### Finding the pressure that gives MgTiO3 (R-3) a target mean nearest-neighbour distance

The goal is the pressure that brings the mean nearest-neighbour distance of MgTiO3 (R-3) to 1.895 Å, within 0.001 Å. We calculate with PET-MAD-S 1.6 in UPET. For this question, the data set offers runs at 0, 2.5, 5 and 10 GPa and nowhere else.

The search begins at 0 GPa, which gives 1.901 Å. The current value is too high, and pressure usually brings the atoms closer together. The search therefore continues with 2.5 GPa, where it finds 1.895 Å. That matches the target of 1.895 Å within the tolerance, and the search ends after two runs.